Data on Zn4TeSe2S (Pm): biaxial strain in the (010) plane and the resulting in-plane stress

This section records a search for the biaxial strain in the (010) plane that brings the in-plane stress of Zn4TeSe2S (Pm) to 0.9 GPa, with a tolerance of 0.2 GPa. All runs use PBEsol in VASP. Calculations are available only at the following settings: -1.5, -0.75, +0.75 and +1.5 %.

Starting at +1.5 %, the result is 1.7 GPa. It is known that more stretching needs more tensile stress. With the current value too high, the next run therefore uses +0.75 % and returns 0.9 GPa. That is close enough to 0.9 GPa, and no further runs are made. In total two runs were needed.